## Finding the share of In replaced by Al at which GaInSbAs (P2) reaches a set refractive index at 589 nm

For GaInSbAs (P2), the share of In replaced by Al is sought that brings the refractive index at 589 nm to 3.691, within 0.020, using TASK calculations in VASP 6.6.1. Structures come from a prior relaxation with PBEsol. No setting other than 0, 33.3, 66.7 and 100 % can be run.

Starting at 33.3 %, the value is 3.610.

This is too low, and a single run does not show which way to go. A second run at 66.7 % gives 3.532.

That moved away from the target, so the search turns to 0 % on the other side, which gives 3.685.

This matches the target within the tolerance. The search ends here, after three runs.

The complete list of runs, in the sequence they were carried out, is given here.

\begin{tabular}{lr}
\hline
share replaced (\%) & refractive index at 589 nm \\
\hline
33.3 & 3.610 \\
66.7 & 3.532 \\
0 & 3.685 \\
\hline
\end{tabular}